For LuH2 (fluorite), the pressure is varied until the lattice parameter a is within 0.006 Å of 4.923 Å. All runs use PBEsol in the unnamed plane-wave code. The data set contains runs at 0, 2, 4 and 8 GPa and at no other settings.

The search starts at 4 GPa, which gives 4.896 Å. 0 GPa is chosen next. The value so far is too low, and pressure usually shortens the lattice parameters. The run with 0 GPa gives 4.958 Å. From the last two points, a straight line predicts the target at about 2.3 GPa. Running at 2 GPa, the nearest available value, gives 4.926 Å. With 4.926 Å at 2 GPa, the target of 4.923 Å is met after three runs.